## Search over biaxial strain in the (001) plane for a chosen strain normal to the plane of WMo4C5 (Amm2)

Target for WMo4C5 (Amm2): a strain normal to the plane of 1.072 %, within 0.100 %. I vary the biaxial strain in the (001) plane and calculate each setting with PBEsol in the unnamed plane-wave code. Runs are possible at -1.6, -0.8, +0.8 and +1.6 % only, so I have to work with those points.

The first setting I try is -0.8 %. Result: 0.496 %.

A crystal that is stretched in a plane usually gets thinner across it. With the current value too low, that points me to -1.6 %, and the run there gives 1.008 %.

Close enough to 1.072 %. I stop the search after two runs.